We ask at which strain along [010] under uniaxial stress the transverse strain of SnSiO4 (P2) reaches 0.5 %, within 0.1 %. We answer this with PET-OMat-S calculations in UPET. Calculations are available only at -2, -1, +1 and +2 %.

We start at +1 %. This gives -0.3 %.

The result to date is too low. The next step follows from the fact that a crystal that is stretched in one direction usually shrinks across it. Setting -1 % gives 0.2 %.

A straight line through the last two runs reaches the target near -2.2 %. The nearest available setting is -2 %. It gives 0.5 %.

With this result inside the tolerance, the search stops.